### The pressure at which NaCNO (R3m) reaches a target minimum direct gap

Using PBEsol in VASP 6.6.1, we look for the pressure at which the minimum direct gap of NaCNO (R3m) comes to 4.67 eV, with a tolerance of 0.01 eV. Only the settings 0, 2, 4 and 8 GPa are open to us for calculations.

At 0 GPa, our first run yields 4.56 eV.

I start at one end of the range, and the result falls short. This leaves settings on one side only. With 4 GPa, the value becomes 4.67 eV. The result falls within the tolerance, so no further run is needed.